# Picking a crystal from the crystals of space group R3m that contain phosphorus by its band gap

I am searching 11 crystals of space group R3m that contain phosphorus for a band gap of 1.015 eV, within 0.040 eV, calculating one candidate at a time with WC in SIESTA. I used structures relaxed beforehand with r2SCAN.

Known beforehand for all candidates: the mean atomic mass, as follows.

```
candidate   mean atomic mass (u)
AlGaIn2P4                  56.28
AlSiP                      28.68
GaSiP                      42.93
Ga5SbAsP3                  63.82
In5As4P                    90.48
GaIn3P4                    67.26
In5Sb2AsP2                 95.45
TlSiP                      87.81
ZnIn4P4S                   68.06
AlIn3As2P2                 72.90
In2B2AsP3                  52.39
```

I go by a trend among crystals of space group R3m that contain phosphorus: a higher mean atomic mass usually comes with a smaller band gap.

The first candidate is In5Sb2AsP2, and its band gap comes out as 0.000 eV. To bring the value up I chose In2B2AsP3, whose mean atomic mass of 52.39 u is lower. Its result is 0.000 eV. That is too low, so next is a crystal with a lower mean atomic mass: AlSiP, at 28.68 u. It gives 1.016 eV. Close enough to 1.015 eV. This is the one.